The volume per atom should be 10.529 Å³, within 0.400 Å³. Candidates: 12 crystals of space group I4_1/a, calculated in turn with PBE in CP2K. Each candidate's mean atomic mass is known in advance, as follows:

```
candidate  mean atomic mass (u)
MoPbO4                     61.2
ZrTiO4                     33.8
ZrHfS4                     66.3
BiVO4                      54.0
LuVO4                      48.3
SrWO4                      55.9
LaNbO4                     49.3
TaBiO4                     75.7
HfTaO4                     70.6
ZrSiO4                     30.6
ZrGeO4                     38.0
HfSnSe4                   102.2
```

The choice of candidates follows a trend seen earlier for crystals of space group I4_1/a. Those with a higher mean atomic mass mostly have a larger volume per atom.

1. The search starts at HfSnSe4, which gives a volume per atom of 25.288 Å³.
2. Too high, so a crystal with a lower mean atomic mass is next: ZrGeO4 (mean atomic mass 38.0 u). It gives 10.785 Å³.

This crystal matches the target within the tolerance, which ends the search after two runs.